### Picking one of the crystals of space group P4/nmm by its effective hole mass

Which of 8 crystals of space group P4/nmm has an effective hole mass of 1.45 mₑ, within 0.04 mₑ? To find out, we calculate the effective hole mass for one candidate after another with LDA in GPAW. The geometries were taken from an earlier relaxation with PBEsol. The table below collects the band gap for every candidate, taken from earlier calculations.

| candidate | band gap (eV) |
|---|---|
| NaCaSb | 0.91 |
| BaCuSeF | 1.33 |
| SrClF | 5.60 |
| BaCdAsF | 0.84 |
| BaCuTeF | 0.85 |
| Li2TiGeO5 | 3.52 |
| LiBeP | 1.41 |
| BaCuSF | 1.47 |

To pick candidates, we rely on what earlier results for crystals of space group P4/nmm show: those with a larger band gap mostly also have a larger effective hole mass.

For BaCuSeF, the first candidate, the calculation yields 0.63 mₑ. Because the result is too low, we choose Li2TiGeO5 next, whose band gap of 3.52 eV is larger. Its value is 1.47 mₑ. This crystal therefore fulfils the search, which ends after two runs.